Question: at which biaxial strain in the (001) plane does the volume per atom of Zn4Cu4AsP3 (P-43m) reach 14.78 Å³, within 0.03 Å³? Calculations with r2SCAN+rVV10 in the unnamed code answer it. Runs are possible only at the following settings: -3, -1.5, 0, +1.5 and +3 %.

First run: 0 %, giving 15.11 Å³.

−3 % is chosen next, because the value is too high and stretching a crystal usually gives it more volume. It gives 14.77 Å³. The result is close enough to 14.78 Å³, and the search is complete after two runs.